**A target volume per atom among crystals of space group Pm-3m**

Goal: among 12 crystals of space group Pm-3m, one with a volume per atom of 13.02 Å³, within 1.00 Å³. The volume per atom is calculated per candidate with PBE in the unnamed plane-wave code. Each candidate's mean atomic mass is already available. The table lists it.

| candidate | mean atomic mass (u) |
|---|---|
| LiNi3Pd | 58 |
| Ti3Si2 | 40 |
| Lu3PbF | 150 |
| K4Ru | 51 |
| CdI4 | 124 |
| Li3HSe | 20 |
| MgCd3O | 76 |
| Y3BO4 | 43 |
| W | 184 |
| WC4 | 46 |
| NaH6 | 4 |
| NbFe3Sn | 76 |

Among crystals of space group Pm-3m, a higher mean atomic mass has mostly gone with a larger volume per atom in earlier results. The search uses this to choose candidates. The first candidate is K4Ru. Its volume per atom comes out as 56.28 Å³. This is too high, so the next candidate has a lower mean atomic mass: NaH6, with 4 u. It gives 6.93 Å³. The last two results, joined by a straight line, point to a mean atomic mass near 10 u. Running Li3HSe, whose mean atomic mass of 20 u is the nearest among those left, gives 12.27 Å³. The search ends with this crystal, which meets the target after three runs.